### Selecting a crystal by Debye temperature among crystals that contain magnesium

Target: a Debye temperature of 362.0 K within 30.0 K. Candidates: 13 crystals that contain magnesium. Calculations: r2SCAN, the unnamed code, one at a time.

Already available for all candidates is the mean atomic mass:

| candidate | structure | mean atomic mass (u) |
|---|---|---|
| Li4MgHg3 | Im-3m | 81.7 |
| NaMgF3 | cubic perovskite | 20.9 |
| MgZnSi2Sb2As2 | C2 | 67.4 |
| Mg2C | antifluorite | 20.2 |
| MgGaInTe4 | I-4 | 102.7 |
| Mg6Se5S | R3 | 47.7 |
| MgAg | CsCl type | 66.1 |
| KMgBi | P4/nmm | 90.8 |
| Mg7Zn | P-6m2 | 29.4 |
| MgIn2O4 | spinel | 45.4 |
| MgCd5Se3S3 | P3m1 | 76.6 |
| MgB2 | P6/mmm | 15.3 |
| Mg3TeS2 | P3m1 | 44.1 |

The choice is guided by earlier results for crystals that contain magnesium, in which those with a higher mean atomic mass mostly have a lower Debye temperature.

First candidate: MgZnSi2Sb2As2, with a Debye temperature of 304.7 K. The result falls short of the target. Next: MgAg, whose mean atomic mass is lower (66.1 u). Result: 287.1 K. Against the rule of thumb, MgAg moved the result away from the target. Mean atomic mass alone does not decide, and the search goes on. Since the last result is too low, the next candidate has a lower mean atomic mass: Mg6Se5S, at 47.7 u, giving 272.8 K. Result for Mg6Se5S: further from the target, against expectation from mean atomic mass. The search continues nonetheless. Since the last result is too low, the next candidate has a lower mean atomic mass: Mg3TeS2, at 44.1 u, giving 285.4 K. Too low, so a crystal with a lower mean atomic mass is next: Mg7Zn, with mean atomic mass 29.4 u. It gives 381.0 K. This meets the target of 362.0 K, so the search ends with this crystal.